This section determines, by calculation with PBEsol in VASP, the share of As replaced by P that gives In2CdSnAs4 (I-42m) a mean nearest-neighbour distance of 2.632 Å to within 0.005 Å. At settings other than 0, 25, 50, 75 and 100 %, no runs could be done.

A first run is made at 75 %. It gives 2.542 Å. The value lies below the target. To establish the direction of change, a further run is made at 50 %, which yields 2.563 Å. The direction was correct, the step too small. Continuing to 0 % gives 2.629 Å. This lies within the tolerance, and the search ends after three runs.